For AlNi (CsCl type), the aim was to find the pressure at which the Fermi velocity reaches 7.635 ×10⁵ m/s, to within 0.008 ×10⁵ m/s. The calculations were made with PBEsol in VASP. Please keep in mind that the runs are restricted to 0, 2, 4 and 8 GPa.

The first run, at 0 GPa, gave 7.475 ×10⁵ m/s. 2 GPa was tried next, because the first run, made at the end of the range of settings, gave a value that was too low and left candidates on one side only. It gave 7.519 ×10⁵ m/s. A linear estimate based on the last two runs gives about 7.3 GPa, so I took the nearest available setting, 8 GPa. It gave 7.640 ×10⁵ m/s. As this is within the tolerance, no further runs were needed. The search took three runs in total.